Identification of a crystal with a specified effective electron mass among crystals of four elements

An effective electron mass of 0.62 mₑ, within 0.02 mₑ, is to be found among 13 crystals of four elements. Calculations with r2SCAN+rVV10 in VASP are carried out for one candidate at a time.

Earlier calculations provide the band gap for every candidate. These values are collected in the following table.

| candidate | band gap (eV) |
|---|---|
| AlB2PN2 (Amm2) | 1.13 |
| LiMgBO3 (C2/c) | 5.54 |
| AlB2AsN2 (Cm) | 1.58 |
| BaSrTi2O6 (P4mm) | 2.25 |
| SrZr2PbO6 (P4/mmm) | 3.56 |
| MgCdGe2O4 (P4mm) | 1.59 |
| ZnPb3Se2S2 (Cm) | 1.08 |
| NaCNO (R3m) | 4.94 |
| YScAg2S4 (Cmm2) | 1.24 |
| Al2GaP2N (P3m1) | 0.52 |
| InBAsN (Amm2) | 1.23 |
| Al3B5P2N6 (P3m1) | 0.32 |
| ScGeBi3S7 (P3m1) | 1.16 |

In earlier results for crystals of four elements, the effective electron mass mostly rises with the band gap, a larger band gap going with a larger effective electron mass. This trend guides the selection.

For the first candidate, Al2GaP2N, the calculation gives 0.22 mₑ.

The value is too low. The next candidate is therefore SrZr2PbO6, whose band gap is larger, at 3.56 eV, and for which 0.82 mₑ is obtained.

A straight line through the last two points meets the target at a band gap of about 2.55 eV. The candidate nearest to this among those left is BaSrTi2O6 (2.25 eV), which gives 0.63 mₑ.

The target of 0.62 mₑ is met within the tolerance, and the search among the crystals ends here.